To find the crystal among 10 tantalum-doped crystals that contain sulfur whose substitution energy is -0.698 eV, within 0.060 eV, the candidates were calculated one by one with the unnamed plane-wave code at the PBE+D3(BJ) level. The change in volume per atom of each candidate is already known from earlier calculations and is listed in the table below.

| candidate | crystal structure | defect | change in volume (%) |
|---|---|---|---|
| NbMoS4 | P-6m2 | Ta-doped, cell of 24 atoms | 0.16 |
| WMoSe2S2 | P3m1 | Ta-doped, cell of 24 atoms | 0.52 |
| TiSnSe2S2 | P3m1 | Ta-doped, cell of 24 atoms | -0.10 |
| VWS4 | P-6m2 | Ta-doped, cell of 24 atoms | 1.17 |
| Mo4Te3S5 | P3m1 | Ta-doped, cell of 48 atoms | 0.04 |
| W2MoS6 | Cm | Ta-doped, cell of 36 atoms | -0.15 |
| HfNbSnS6 | P3m1 | Ta-doped, cell of 36 atoms | -1.53 |
| HfNbS4 | P-3m1 | Ta-doped, cell of 24 atoms | 0.13 |
| W4Te3S5 | Cm | Ta-doped, cell of 24 atoms | 0.45 |
| W4SeS7 | P3m1 | Ta-doped, cell of 48 atoms | 0.13 |

Since earlier results for tantalum-doped crystals that contain sulfur show that a larger change in volume per atom generally comes with a lower substitution energy, this was used as a guide in the search.

The first candidate is Ta-doped HfNbS4, whose substitution energy comes out as -0.095 eV. Because the last result is too high, Ta-doped WMoSe2S2 was taken next, as its change in volume per atom of 0.52 % is larger, and the calculation gives -0.669 eV. As this falls within the allowed deviation from -0.698 eV, this crystal is the one that was sought, and the search stopped here.